Strain along [0001] under uniaxial stress needed for a target volume per atom in MnGeO3 (R-3)

At which strain along [0001] under uniaxial stress does the volume per atom of MnGeO3 (R-3) reach 10.36 Å³, within 0.01 Å³? Calculations with PBEsol in GPAW answer this. Values are available at -2, -1, 0, +1 and +2 %. Other settings have no entries.

At 0 %, the first run gives 10.46 Å³. The value so far is too high. Since stretching a crystal usually gives it more volume, the next run uses −1 %. It gives 10.41 Å³. A linear estimate from the last two runs gives about −2.0 %. We run at the nearest setting, −2 %, and get 10.36 Å³. Result: −2 %, with 10.36 Å³. This meets the target. The search used three runs.